At which biaxial strain in the (0001) plane does GaPO4 (P3_121) have an in-plane stress of 1.0 GPa, within 0.1 GPa? To find out, we run SevenNet-0+D3(BJ) calculations in SevenNet at several settings. Here the available settings are -1.5, -0.75, +0.75 and +1.5 %, and results exist for no others.

A first calculation at −0.75 % yields −0.5 GPa.

As the value we have is too low, we use the fact that more stretching needs more tensile stress to decide where to go next. This points to +1.5 %, for which the calculation gives 1.0 GPa. This is within the tolerance, so the search ends here after two runs.